At what shear strain between [001] and [010] does the effective hole mass of HfTi3O8 (C2/m) reach 2.887 mₑ, within 0.008 mₑ? Calculations with PBE in VASP 6.6.1 answer this. Only a limited set of settings is available. It consists of 0, +1.2, +2.4 and +3.6 %.

The first run, at +3.6 %, gives 2.976 mₑ.

At the end of the range, the first run gave a value that is too high. That leaves settings on one side only. Next is +1.2 %, which gives 2.870 mₑ.

Between +1.2 % and +3.6 % the target is crossed. So the next run is at +2.4 %. It gives 2.908 mₑ.

So no available setting works. The neighbours +1.2 % and +2.4 % bracket 2.887 mₑ, but both results fall outside the tolerance. +1.2 % is closest, with 2.870 mₑ. A straight line through the two results meets the target at roughly +1.7 %.

Here are the runs, in the order in which they were carried out.

| strain (%) | hole mass (mₑ) |
|---|---|
| 3.6 | 2.976 |
| 1.2 | 2.870 |
| 2.4 | 2.908 |